The question to be answered is at which biaxial strain in the (0001) plane the minimum direct gap of Li2ZnCdP2 (R3m) reaches 1.881 eV, within 0.004 eV. It is answered by calculations with HSE06@PBE in GPAW. Prior to these calculations, each crystal structure was relaxed with PBEsol. It is assumed that runs are possible at -2, -1, 0, +1 and +2 % and at no other settings.

A starting value of 1.830 eV is obtained at 0 %. As the result lies too low and one run gives no direction, a second calculation is carried out at -1 %. It yields 1.870 eV. The last step went in the right direction but not far enough, so the setting is moved further, to -2 %. This gives 1.879 eV. This is within the tolerance, and the search is ended.